**On the thickness of a film with (110) faces needed for a given density of states near the Fermi level in Rh (fcc)**

At which thickness of a film with (110) faces does the density of states near the Fermi level of Rh (fcc) reach 2.29 states/eV per atom, within 0.04 states/eV per atom? Calculations with PBEsol in Quantum ESPRESSO answer this. Runs could be performed at 5.3, 8, 10.7 and 13.4 Å and at no other settings.

At 10.7 Å, the first run yields 1.57 states/eV per atom. A second run at 5.3 Å is needed, because the value is too low and one run does not reveal which way to move. It gives 2.28 states/eV per atom. The result falls within the tolerance, which concluded the search.